Matching a target minimum direct gap within crystals that contain nitrogen

The question here is which of 8 crystals that contain nitrogen has a minimum direct gap of 5.885 eV, within 0.100 eV. We calculate the minimum direct gap for one candidate at a time with LDA in SIESTA 5.4.2. All geometries were relaxed with PBEsol beforehand. The mean atomic mass is already known for every candidate, as listed below.

| candidate | structure | mean atomic mass (u) |
|---|---|---|
| Ga3AlN4 | P3m1 | 36.52 |
| GaAl3N4 | Pm | 25.84 |
| InAlN2 | R3m | 42.45 |
| Sc3GaN4 | P-6m2 | 32.58 |
| Al4GaN5 | R-3m | 24.77 |
| AlN | rock salt | 20.49 |
| Sc3GaN4 | R-3m | 32.58 |
| TiSi2Ge3N8 | Pm | 31.00 |

In earlier results for crystals that contain nitrogen, the crystals with a smaller minimum direct gap were mostly the ones with a higher mean atomic mass, so we use the mean atomic mass to guide the search.

We start with Sc3GaN4 (P-6m2), which gives 1.376 eV. Too low, so the next candidate should have a lower mean atomic mass. We take AlN (20.49 u) and get 5.864 eV. This is close enough to the target of 5.885 eV, so the search ends with this crystal after two runs.